Which of 8 crystals of space group Cmmm that contain oxygen has a density of states near the Fermi level of 0.20 states/eV per atom within 0.01 states/eV per atom is determined by r2SCAN+rVV10 calculations in VASP, one candidate at a time. The crystal structures were relaxed beforehand with r2SCAN. For all candidates, the mean atomic mass is known beforehand:

\begin{tabular}{lr}
\hline
candidate & mean atomic mass (u) \\
\hline
TaVO4 & 49.31 \\
RuWO4 & 58.15 \\
TiTaO4 & 48.80 \\
GaMoO4 & 38.28 \\
AlMoO4 & 31.15 \\
Cu2PbO3 & 63.71 \\
TaNbO4 & 56.31 \\
Pd2PbO3 & 78.01 \\
\hline
\end{tabular}

For crystals of space group Cmmm that contain oxygen, earlier results show mean atomic masses and densities of states near the Fermi level rising together in most cases, and the choice of candidates follows this. First, TiTaO4 is calculated: 0.42 states/eV per atom. The result is too high. Next is AlMoO4, whose mean atomic mass is lower (31.15 u), giving 0.20 states/eV per atom. This crystal satisfies the target within tolerance and is the one sought.